To find the thickness of a film with (11-20) faces at which MgTiIn2N4 (P-6m2) has a mean nearest-neighbour distance of 1.974 Å (within 0.002 Å), I did a series of PBEsol runs with Quantum ESPRESSO 7.5. I should mention that I'm limited to 3.5, 5.3, 7 and 8.8 Å, and runs at any other setting aren't possible.

A first calculation at 5.3 Å came out at 2.007 Å. Since the result is above the target and one run says nothing about the direction, I ran a second calculation at 3.5 Å, which came to 1.974 Å. That falls within the tolerance, so no further runs were needed.